Task: among 15 crystals of three elements, find one with an effective hole mass of 0.425 mₑ ± 0.080 mₑ. Candidates are calculated one by one with r2SCAN in VASP 6.6.1. Earlier calculations give the band gap of all candidates. They are collected in the following table.

| candidate | structure | band gap (eV) |
|---|---|---|
| Ga4InP5 | I-4m2 | 1.739 |
| MgZn2N2 | P-3m1 | 0.715 |
| YAl4N5 | I4/m | 2.989 |
| SiSn3O8 | R-3 | 2.037 |
| Sn2SeO3 | R-3m | 2.096 |
| TaAgN2 | R-3m | 1.159 |
| ZnHgS2 | R3m | 0.778 |
| HfTi3O8 | Cm | 2.685 |
| TaTl3O4 | I-43m | 2.837 |
| B5P3N2 | R3m | 0.879 |
| Bi2Cl5F | I4/mmm | 1.664 |
| KBH4 | F-43m | 6.559 |
| Ca3Sn2O7 | Cmcm | 3.288 |
| In2BN3 | P6_3mc | 0.685 |
| KTcS4 | I4_1/a | 0.705 |

For crystals of three elements, a larger band gap has mostly been found together with a larger effective hole mass in earlier results. The next candidate was selected on this basis. First run, B5P3N2: effective hole mass 0.312 mₑ. Too low. Next is TaAgN2, whose band gap is larger (1.159 eV). Result: 0.346 mₑ. This matches the target within the tolerance, and the search ends with this crystal.